## Which of the crystals that contain aluminium has the wanted bulk modulus

Here, 9 crystals that contain aluminium are candidates, and the task is to find one whose bulk modulus is 71 GPa, within 4 GPa. Bulk modulus is calculated for each in turn with MACE-MPA-0 in MACE 0.3.16. Each candidate's formation energy, known from earlier calculations, is given in the following table.

```
candidate            formation energy (eV/atom)
AlInCoRu (P4mm)                           -0.21
TiNbAlC (P-6m2)                           -0.66
Al3InSb4 (Pmm2)                           -0.15
AlGa (R-3m)                                0.02
Al5Sb2As2P (Cm)                           -0.35
La2Al4Ag3Pd3 (Amm2)                       -0.62
AlGaIn2SbAs3 (R3m)                        -0.24
Al3Co (P4/mmm)                            -0.27
AlGa4In3O12 (R3)                          -2.00
```

Earlier results for crystals that contain aluminium show that those with a higher formation energy mostly have a lower bulk modulus, and this guides the choice.

TiNbAlC is the first candidate. Its bulk modulus is 151 GPa.

Too high. Next comes AlGa, whose formation energy is higher at 0.02 eV/atom, and it gives 71 GPa.

This matches the target of 71 GPa within the tolerance, and after two runs the crystal sought has been found.